This workflow searches for the pressure that brings the mean nearest-neighbour distance of Sb (Pm-3m) to 3.05 Å (tolerance 0.01 Å). Each run is a WC calculation in Quantum ESPRESSO. No intermediate settings are available, as runs are limited to 0, 1.5, 3, 4.5 and 6 GPa.

The first run, at 0 GPa, gives 3.07 Å. At this point the result is too high. It is known that pressure usually brings the atoms closer together, so the search moves to 3 GPa, obtaining 3.03 Å. The last two runs, joined by a straight line, point to about 1.5 GPa. Running at the nearest available setting, 1.5 GPa, gives 3.05 Å. The result is close enough to 3.05 Å, and the search stops here after three runs.